Finding the share of As replaced by Sb that gives AlAs (zinc blende) its wanted density

This search targets a density of 3.88 g/cm³, within 0.03 g/cm³, for AlAs (zinc blende). The variable is the share of As replaced by Sb, and PET-OMAD-S calculations in UPET supply each value. Runs are available at 0, 25, 50, 75 and 100 % and at no other settings.

A first run at 0 % returns 3.69 g/cm³.

The initial run, at the extreme setting, undershoots. Since nothing lies further out, the search continues inward with 50 %, which returns 4.02 g/cm³.

The linear estimate from the last two runs points to about 29 %. We run the nearest available setting, 25 %, and obtain 3.87 g/cm³.

This is within the tolerance of the target value, so the search ends.